### Search over biaxial strain in the (110) plane for a set minimum optical phonon frequency of SiO2 (I-42d)

The question is which biaxial strain in the (110) plane brings the minimum optical phonon frequency of SiO2 (I-42d) to 80.85 cm⁻¹, within 3.00 cm⁻¹. Calculations with MACE-MPA-0 in MACE 0.3.16 answer it. The set of possible settings is limited to 0, +1.5, +3 and +4.5 %.

At 0 %, the first result is 119.85 cm⁻¹.
The first setting lay at the edge of the range. The resulting value was too high. The search could only continue in one direction. It continued with +3 %. The value there is 88.62 cm⁻¹.
The direction was right, the step too short. So the search continues to +4.5 %. The result is 71.70 cm⁻¹.
No available setting hits 80.85 cm⁻¹ within the tolerance. The target lies between the results for +3 % and +4.5 %. The closest is +3 %, with 88.62 cm⁻¹. Interpolating linearly between +3 % and +4.5 % gives about +3.7 %.